### Search over pressure for the maximum zone-centre phonon frequency without LO shift of Ni5AuSn6 (R-3)

Target: a maximum zone-centre phonon frequency without LO shift of 280.73 cm⁻¹ for Ni5AuSn6 (R-3), within 2.00 cm⁻¹. Setting varied: pressure. Method: PET-OMat-S in UPET. Values are available at 0, 4, 8 and 12 GPa. Other settings have no entries.

Run 1 is at 0 GPa. The result is 244.88 cm⁻¹. At the end setting of the first run, the value was too low. So the search can only move one way. 4 GPa comes next, with a result of 263.65 cm⁻¹. The last two runs give a linear estimate of about 7.6 GPa. The next run is at 8 GPa, the nearest available setting. It gives 280.04 cm⁻¹. The target is met at 8 GPa, with 280.04 cm⁻¹, after three runs.